TaS2 (single layer): choosing the biaxial strain in its plane to reach a target film height

The question here is at which biaxial strain in its plane the film height of TaS2 (single layer) reaches 3.023 Å, within 0.004 Å. We answer it with PBEsol calculations in VASP. For this question the available settings are 0, +0.75, +1.5 and +3 %. Intermediate values cannot be run.

At 0 %, the first calculation gives 3.068 Å. Because the first run already sat at the end of the range and came out too high, every remaining setting lies on one side of it. We therefore continued with +0.75 % and obtained 3.046 Å. Following a straight line through the last two runs leads to roughly +1.53 %. The closest available setting, +1.5 %, yields 3.024 Å. With this result inside the tolerance, the search is complete. It took three runs in total.